**Which thickness of a film with (100) faces brings the ionisation energy of CuAsS (Pnma) to a set value**

Using r2SCAN in the unnamed plane-wave code, we calculate the ionisation energy of CuAsS (Pnma) at several values of the thickness of a film with (100) faces until it reaches 4.63 eV, within 0.01 eV. Here the available settings are 5.6, 11.3, 16.9 and 22.5 Å, and results exist for no others.

We begin at 22.5 Å and obtain 4.37 eV.

We started at one end of the available settings, and the value there is too low. Only the settings on the opposite side can help, so the next run uses 11.3 Å and yields 4.43 eV.

Since the last step helped without reaching the target, we continue in the same direction to 5.6 Å. The result is 4.63 eV.

The search is finished after three runs, since 4.63 eV at 5.6 Å meets the target of 4.63 eV.